For ZrTi2N3 (C2/m), the volume per atom depends on the biaxial strain in the (010) plane. Runs with PBEsol in VASP 6.6.1 are used to find where it equals 10.561 Å³, within 0.030 Å³. Only the settings -2.4, -1.2, 0, +1.2 and +2.4 % can be computed.

At 0 %, the calculation yields 10.209 Å³. The value so far is too low. It is known that stretching a crystal usually gives it more volume. The next setting is therefore +1.2 %, on the side this points to. It gives 10.376 Å³. A straight line through the last two runs reaches the target at about +2.5 %. The nearest available setting is +2.4 %, and it gives 10.547 Å³. This meets the target of 10.561 Å³ within the tolerance. The search stops after three runs.